## Search for a target minimum direct gap among crystals that contain aluminium

Which of 9 crystals that contain aluminium has a minimum direct gap of 3.02 eV, within 0.10 eV? Candidates are calculated one at a time with PBE+rVV10L in VASP. Structural relaxation had been carried out beforehand with PBE.

The mean atomic mass of each candidate is already known and is listed below.

```
candidate           mean atomic mass (u)
Sr2NbAlO6 (P4/mmm)                 39.11
AlInO3 (R32)                       37.96
ZnAl2S4 (spinel)                   35.37
AlBiO3 (R32)                       56.79
AlGaO3 (Cm)                        28.94
ScAlO3 (R32)                       23.99
AlInAsP (P3m1)                     61.92
YAlO3 (R32)                        32.78
AlP (wurtzite)                     28.98
```

Earlier results for crystals that contain aluminium show that those with a higher mean atomic mass mostly have a smaller minimum direct gap. This was used to guide the choice. For the first candidate, AlP, the result is 2.32 eV. Too low a value calls for a lower mean atomic mass. The next candidate, ScAlO3 with 23.99 u, gives 4.45 eV. From the last two results, a linear estimate gives roughly 27.34 u for the mean atomic mass. The candidate left that comes nearest is AlGaO3 (28.94 u). It gives 3.07 eV. The result matches the target of 3.02 eV, so this is the crystal sought. The search took three runs.